## Searching indium-doped crystals for a target change in volume per atom

Which of 12 indium-doped crystals has a change in volume per atom of 2.79 %, within 0.10 %? The change in volume per atom is calculated with r2SCAN in VASP, one candidate at a time.

From earlier calculations, the distance to the site's neighbours of every candidate is already known.

```
candidate,crystal structure,defect,mean distance to neighbours (Å)
MgScGaO4,R3m,"In-doped, cell of 28 atoms",2.0826
AlBN2,P-4m2,"In-doped, cell of 32 atoms",2.0327
TiNb2MoSi8,C222,"In-doped, cell of 24 atoms",2.8981
Zn3Si2GeN6,P31m,"In-doped, cell of 36 atoms",2.1431
Mg2Ge,antifluorite,"In-doped, cell of 48 atoms",2.8091
Si4GeSn,Cm,"In-doped, cell of 36 atoms",2.6278
CoCO3,R-3c,"In-doped, cell of 40 atoms",2.1591
Si4Ge3Sn2C3,P3m1,"In-doped, cell of 36 atoms",2.2780
VZn3,Cu3Au type,"In-doped, cell of 32 atoms",2.7527
MgTe,wurtzite,"In-doped, cell of 36 atoms",2.9857
Mg3Sb2,P-3m1,"In-doped, cell of 45 atoms",3.0423
Li2CdPb,Heusler,"In-doped, cell of 32 atoms",2.9817
```

Among indium-doped crystals, a larger distance to the site's neighbours mostly goes with a smaller change in volume per atom, according to earlier results. The choice of candidate follows this. The first candidate is In-doped VZn3, and its change in volume per atom comes out as 1.80 %. The result is too low. Next is In-doped Si4Ge3Sn2C3, whose distance to the site's neighbours is smaller at 2.2780 Å, and it gives -0.43 %. Contrary to the rule of thumb, In-doped Si4Ge3Sn2C3 lands further from the target. Distance to the site's neighbours alone does not decide the outcome, and the search continues. Since the value is too low, In-doped AlBN2 follows, with its smaller distance to the site's neighbours of 2.0327 Å. The result is 3.04 %. A straight line through the last two results puts the target at a distance to the site's neighbours of about 2.0504 Å. Of those left, In-doped MgScGaO4 comes nearest (2.0826 Å), and it gives 3.65 %. Against expectation, the value for In-doped MgScGaO4 moves off target. Other factors besides distance to the site's neighbours play a part, and the search goes on. Since the value is too high, In-doped CoCO3 follows, with its larger distance to the site's neighbours of 2.1591 Å. The result is 2.63 %. The last two results, joined by a straight line, suggest a distance to the site's neighbours of about 2.1471 Å. Among the remaining crystals, In-doped Zn3Si2GeN6 at 2.1431 Å is closest. It gives 2.69 %. This crystal is the one that was looked for, so the search ends here.